Goal: find the biaxial strain in the (001) plane at which Zr2FeSe2S2 (Cm) has an in-plane stress of -0.579 GPa within 0.100 GPa, using PBE calculations in VASP. Sampling is restricted to -1, -0.5, +0.5 and +1 %, with nothing in between.

With +0.5 % as the starting point, the value is 0.588 GPa. It is known that more stretching needs more tensile stress. With the current value too high, that points to -0.5 %, and the run there gives -0.596 GPa. This falls within the tolerance, so the search for -0.579 GPa ends with two runs. By interpolation, the setting for exactly -0.579 GPa is roughly -0.486 %.